For InAlN2 (P3m1), the minimum direct gap is to be brought to 0.511 eV, within 0.005 eV, by choosing the strain along [0001] under uniaxial stress. Calculations with AM05 in VASP at different settings settle the question. All structures had been relaxed with PBE before the properties were calculated with a different method. Calculations are available only at 0, +0.5, +1 and +1.5 %, so the answer has to be chosen from among these settings.

A first calculation at +1.5 % yields 0.471 eV.

We started at one end of the available settings, and the value there is too low. Only the settings on the opposite side can help, so the next run uses +1 % and yields 0.508 eV.

This meets the target of 0.511 eV within the tolerance, which ends the search.